Which of 13 crystals that contain antimony has a minimum direct gap of 1.43 eV, within 0.10 eV? The minimum direct gap is calculated with LDA in Quantum ESPRESSO, one candidate at a time. Geometries: taken from a prior relaxation with PBEsol.

Known mean atomic mass for all candidates:

```
candidate           mean atomic mass (u)
LiSbSe2 (P3m1)                     71.66
Cs3Sb2Cl9 (P321)                   68.66
IrSbTe (Pca2_1)                   147.19
NaSbO2 (P4mm)                      44.19
AgSbSe2 (P3m1)                     96.89
Li4YSbO6 (C2)                      27.87
Tl3SbS3 (R3m)                     118.73
Al4Ga4SbAs7 (Pm)                   64.56
Na3SbS4 (I-43m)                    39.87
TaSbO4 (Cmmm)                      61.12
AlGaSbAs (R3m)                     73.35
CsSb2Se4 (P-1)                     98.90
CaPbSb4O12 (P-31m)                 51.46
```

Within crystals that contain antimony, earlier results suggest that a higher mean atomic mass mostly means a smaller minimum direct gap. Candidates picked with that in mind.

Began with AlGaSbAs and got 0.28 eV. The value is too low, so the next pick has a lower mean atomic mass. Na3SbS4, with 39.87 u, gives 1.71 eV. A straight line through the last two results puts the target at a mean atomic mass of about 46.43 u. Nearest of those left is NaSbO2, at 44.19 u, and it gives 1.38 eV. Match found: this is the crystal that was looked for. Search closed.